## Finding the biaxial strain in the (100) plane at which AlAg2Pt2As (P4mm) reaches a target in-plane stress

At which biaxial strain in the (100) plane does the in-plane stress of AlAg2Pt2As (P4mm) reach -0.83 GPa, within 0.10 GPa? Runs with PBEsol in SIESTA answer this. The available settings are -1, -0.5, +0.5 and +1 %. No other setting can be run.

The search begins at -0.5 %, with a result of -0.60 GPa.

It is known that more stretching needs more tensile stress. Because the current value is too high, the next run used -1 % and obtained -1.20 GPa. No setting reaches the target. The neighbouring settings -1 % and -0.5 % bracket -0.83 GPa, but neither result is within the tolerance. The closer one is -0.5 %, at -0.60 GPa, and a straight line between the two results would reach the target at about -0.69 %.